Task: find the strain along [1-100] under uniaxial stress at which the mean nearest-neighbour distance of FeCoSi4 (R-3m) reached 2.3161 Å, within 0.0010 Å. Calculations were run with PET-OMat-S in UPET. We could run the calculations at -2.4, -1.2, 0, +1.2 and +2.4 %, and at no other settings.

First run at 0 %: 2.3301 Å. Since the value was too high and stretching a crystal usually moves its atoms apart, the setting was moved to -1.2 %. That run gave 2.3219 Å. A straight line through the last two runs reached the target at about -2.0 %. The nearest available setting was -2.4 %, which gave 2.3157 Å. The search ended here, since the result was inside the tolerance. Total: three runs.